Finding the biaxial strain in the (0001) plane that gives Sc3AlInN5 (R3m) a chosen mean nearest-neighbour distance

In this search, the setting that changes is the biaxial strain in the (0001) plane, and the goal is a mean nearest-neighbour distance of 2.2442 Å for Sc3AlInN5 (R3m), within 0.0020 Å. All runs use r2SCAN in VASP. The calculations can only be carried out at a fixed set of settings, namely 0, +1, +2 and +3 %.

The search opens at 0 %, with a result of 2.2080 Å. With the current result too low, physics offers a clear hint: stretching a crystal usually moves its atoms apart. Following that hint, the search moves to +1 %, which gives 2.2199 Å. Drawing a straight line through the two most recent results points to about +3.0 %. We take the closest setting, +3 %, and get 2.2439 Å. The target of 2.2442 Å has now been reached closely enough, and the search finishes after three runs.